We look for the biaxial strain in the (0001) plane that gives Co (hcp) a density of 8.954 g/cm³, to within 0.020 g/cm³, using PBE in VASP. We can run the calculations only at -0.8, 0, +0.8 and +1.6 %.

At 0 % the calculation returns 9.072 g/cm³. So far the value is too high, and stretching a crystal usually lowers its density. This points to +0.8 % as the next setting. It gives 8.967 g/cm³. This meets the target of 8.954 g/cm³, so no further runs are needed.